**Searching crystals of space group P6_3/mmc for a crystal with a wanted density**

This search covers 12 crystals of space group P6_3/mmc and targets a density of 2.9 g/cm³ within 0.2 g/cm³. The density is calculated for each candidate in turn, with LDA in VASP 6.6.1.

The mean atomic mass is already known for each candidate and is listed below.

```
candidate  mean atomic mass (u)
BaPtAs                    135.8
SrCuP                      60.7
SrPtAs                    119.2
GaAgO2                     52.4
InCuO2                     52.6
AlInTe3                   104.9
HfMn2                      96.1
Al3Rh                      46.0
Ti2CS                      35.0
LiAlO2                     16.5
Nb2Al3Ir                   76.5
ZrP                        61.1
```

Since earlier results for crystals of space group P6_3/mmc mostly pair a higher mean atomic mass with a higher density, we choose candidates accordingly.

1. BaPtAs comes first, and its density is 9.0 g/cm³.
2. To bring the value down, the search moves to a lower mean atomic mass and takes Al3Rh (46.0 u), which gives 5.1 g/cm³.
3. The value is above the target. The next candidate should have a lower mean atomic mass. LiAlO2 has 16.5 u, and it gives 2.9 g/cm³.

That matches the target of 2.9 g/cm³, so this is the crystal sought.